At which biaxial strain in the (0001) plane does the volume per atom of Ga2SbAs (P3m1) come to 26.880 Å³, within 0.080 Å³? This question is addressed by PBE+D3(BJ) calculations performed with VASP 6.6.1. Runs are available exclusively at 0, +1, +2 and +3 %, and no intermediate settings were examined.

Starting at 0 %, we obtain 25.835 Å³.

The result to date is too low. It is established that stretching a crystal usually gives it more volume, so the search continues with +2 %, for which a value of 26.683 Å³ is obtained.

The last step went the right way but stopped short of the target, so +3 % is tried next, returning 27.090 Å³.

The target of 26.880 Å³ is bracketed by the neighbouring settings +2 % and +3 %, but both results lie outside the tolerance. The best available setting is +2 %, which gives 26.683 Å³, and a straight-line interpolation puts the target at approximately +2.5 %.

For reference, the complete set of runs is given below in order of execution.

```
strain (%),volume per atom (Å³)
0,25.835
2,26.683
3,27.090
```